We want the Fermi velocity of Ni3Pd (Fm-3m) to come to 2.48 ×10⁵ m/s, within 0.01 ×10⁵ m/s, and ask which pressure achieves this. The answer comes from PBE calculations in FLEUR. The atomic positions and cell shapes come from an earlier relaxation with PBEsol. Only the settings 0, 3, 6 and 12 GPa are open to calculation, and no values in between can be tried.

The search opens with a run at 0 GPa, which gives 2.45 ×10⁵ m/s.

Starting at an end of the range gave a value that was too low. That leaves a single direction to search in, and the next choice is 3 GPa. It yields 2.48 ×10⁵ m/s.

That is close enough to the target of 2.48 ×10⁵ m/s, so we stop.